### Which of the phosphorus-doped crystals has the wanted change in volume per atom

The target is a change in volume per atom of -1.0 %, with a tolerance of 0.2 %. The candidates are 12 phosphorus-doped crystals. The change in volume per atom comes from PBEsol calculations in the unnamed code, one crystal at a time. Below is the distance to the site's neighbours for every candidate. These values were calculated earlier.

| candidate | crystal structure | defect | mean distance to neighbours (Å) |
|---|---|---|---|
| KSrCO3F | P-6m2 | P-doped, cell of 42 atoms | 1.7637 |
| HfTi7N4 | Amm2 | P-doped, cell of 24 atoms | 2.2851 |
| Sb3Te2 | R-3m | P-doped, cell of 65 atoms | 3.0241 |
| Bi2Se | P-3m1 | P-doped, cell of 36 atoms | 2.9362 |
| WN | wurtzite | P-doped, cell of 36 atoms | 2.5040 |
| Ti3C2F | P-4m2 | P-doped, cell of 24 atoms | 2.3758 |
| Cu2PdO4 | I4_1/a | P-doped, cell of 28 atoms | 2.2136 |
| SbAs5Te7Se2 | P3m1 | P-doped, cell of 45 atoms | 2.4968 |
| Si3GeSn2C4 | R3m | P-doped, cell of 30 atoms | 2.3736 |
| Zn4SiSnO8 | F-43m | P-doped, cell of 56 atoms | 2.1915 |
| YB6 | Pm-3m | P-doped, cell of 56 atoms | 1.8840 |
| Sr3V2O8 | R-3m | P-doped, cell of 52 atoms | 2.2118 |

For phosphorus-doped crystals, the change in volume per atom mostly falls as the distance to the site's neighbours rises. Earlier results show this. The choice of the next candidate follows it. Starting with P-doped Ti3C2F gives 2.9 %. Too high. P-doped Sb3Te2 is chosen next for its larger distance to the site's neighbours of 3.0241 Å. The result is -1.0 %. This crystal is the one sought. The search ends.